Data on crystals of space group R3m: selection by minimum direct gap

Among 11 crystals of space group R3m, a crystal with a minimum direct gap of 0.25 eV, within 0.03 eV, is sought. Calculations with LDA in SIESTA are carried out for one candidate after another. The crystal structures had been relaxed with rev-vdW-DF2 before these calculations.

The following table gives the known mean atomic mass of each candidate.

```
candidate,mean atomic mass (u)
SnBiSbTe4,137.1
Ge2Bi2Te5,133.5
PtSi4SnC4,47.4
GeBiSbSe4,102.8
BN,12.4
ZnSnTe2,109.8
GeBiSbTe4,130.5
Zn3PbO4,58.4
GeSb2Te4,118.1
GeSb2Se4,90.3
Sc2TeSe2,75.1
```

In the earlier results for crystals of space group R3m, the minimum direct gap was mostly smaller for crystals whose mean atomic mass is higher. This trend guided the order in which candidates were examined.

The first candidate is GeBiSbTe4, and its minimum direct gap comes out as 0.38 eV. With the result too high, Ge2Bi2Te5 is taken next, as its mean atomic mass of 133.5 u is higher. It gives 0.35 eV. Since the value is too high, a candidate with a higher mean atomic mass is chosen. SnBiSbTe4 (137.1 u) gives 0.23 eV. The target of 0.25 eV is matched within the tolerance by this crystal, and the search was closed after three runs.